The aim of this search is to find which of 13 crystals that contain strontium has a transverse speed of sound of 1.61 km/s, within 0.10 km/s. The transverse speed of sound is calculated with PBE in VASP 6.6.1 for one candidate at a time. Earlier calculations give the mean nearest-neighbour distance for each candidate, as shown in the following table.

```
candidate          structure  mean nearest-neighbour distance (Å)
BaSrHfTiO6             F-43m                                 2.18
SrCl2               fluorite                                 3.05
Sr2PH                 P4/mmm                                 2.68
Sr3Zr2SnO9            P4/mmm                                 2.24
SrTe2                   Pa-3                                 2.98
Sr2HfTiO6               P4mm                                 2.10
SrTi2PbO6               Pmm2                                 2.00
SrBr2               fluorite                                 3.23
SrAl2            cubic Laves                                 3.10
Sr6BiPN2               Fm-3m                                 2.80
SrPb3Se4               Pm-3m                                 3.12
SrZrO3      cubic perovskite                                 2.26
BaSrSO                   R3m                                 2.84
```

Earlier results for crystals that contain strontium indicate that a larger mean nearest-neighbour distance mostly goes together with a lower transverse speed of sound. The choice of candidates was based on this. The first calculation is made for SrPb3Se4 and gives 1.91 km/s. The value exceeds the target, and the search therefore moves to a larger mean nearest-neighbour distance. For SrBr2, with a mean nearest-neighbour distance of 3.23 Å, the result is 1.57 km/s. This crystal is therefore the one that was sought, found after two runs.